## Solving for the biaxial strain in the (001) plane at which LiH (rock salt) reaches a target strain normal to the plane

The biaxial strain in the (001) plane is varied for LiH (rock salt). The aim is a strain normal to the plane of -0.60 %, with a tolerance of 0.06 %. VASP 6.6.1 computes each run with rev-vdW-DF2. Only the following settings can be computed: -2, -1, +1 and +2 %.

The search begins at +1 %. This gives -0.30 %. The value so far is too high. We know that a crystal that is stretched in a plane usually gets thinner across it. The next setting is therefore +2 %. It gives -0.61 %. The result is close enough to -0.60 %. No further run is needed. Interpolated between runs, the exact target of -0.60 % lies near +1.97 %.